Dependence of the density of SrZrSe3 (P6_3/mmc) on pressure

This section finds the pressure giving SrZrSe3 (P6_3/mmc) a density of 5.035 g/cm³, within 0.010 g/cm³, using PET-OMat-S calculations in UPET. Runs exist for 0, 0.5, 1, 1.5 and 2 GPa only. Other settings are not covered.

Starting value: 4.967 g/cm³ at 0 GPa.

Value so far: too low. Physically, pressure raises the density. The search therefore moves to 1 GPa, with the result 5.095 g/cm³.

The last two runs, joined by a straight line, give an estimate of 0.53 GPa. At 0.5 GPa, the nearest setting available, the result is 5.033 g/cm³.

This is within the tolerance, and the search ends.